# Finding a crystal with the right effective hole mass among crystals that contain arsenic

Let's find a crystal among 11 crystals that contain arsenic whose effective hole mass is 0.26 mₑ, within 0.02 mₑ. We run VASP with PBEsol on one candidate at a time. Each candidate's band gap is already known from earlier calculations, and the table collects them:

| candidate | structure | band gap (eV) |
|---|---|---|
| Ca4AsPO | P4/mmm | 1.12 |
| Al2Ga5InAs8 | Pm | 0.46 |
| Al5As2P3 | C2 | 1.37 |
| NbAsO4 | Pnna | 2.41 |
| AlGa2SbAs2 | C2 | 0.49 |
| Al4SbAs2P | I-42m | 1.08 |
| AlGa5As4P2 | P1 | 1.00 |
| Al3In3SbAs2P3 | Cm | 0.65 |
| AlGa3SbAsP2 | Aem2 | 0.44 |
| Al5As2P3 | I-4m2 | 1.32 |
| Na4ZnAsP | R3m | 0.68 |

Earlier results for crystals that contain arsenic show that those with a larger band gap mostly have a larger effective hole mass, and we use this to guide the choice.

The first candidate is Al5As2P3 (I-4m2), which gives 0.32 mₑ.

The result exceeds the target. The next choice, Al4SbAs2P, has a smaller band gap of 1.08 eV and gives 0.25 mₑ.

That matches the target of 0.26 mₑ, and we can stop after two runs.